We want the biaxial strain in the (001) plane at which PtS (P4_2/mmc) has a band gap of 0.874 eV, give or take 0.007 eV. To find it we run mBJ calculations with VASP. All crystal structures had been relaxed with PBEsol before these calculations were run. Now, runs can be done at -3, -2, -1 and 0 %, but not at any other setting.

Our opening run at 0 % yields 0.889 eV. The first run lay at the limit of the available settings, and its value is too high. Of the settings left, -2 % is taken next. The result is 0.812 eV. Now we know the target sits between -2 % and 0 %, so we try -1 %, which lies between them, and get 0.856 eV. What we end up with is a target, 0.874 eV, caught between -1 % and 0 %, two adjacent settings whose results both miss it by more than the tolerance. Of the two, 0 % comes closer, giving 0.889 eV, and a linear estimate between them places the target at about -0.5 %.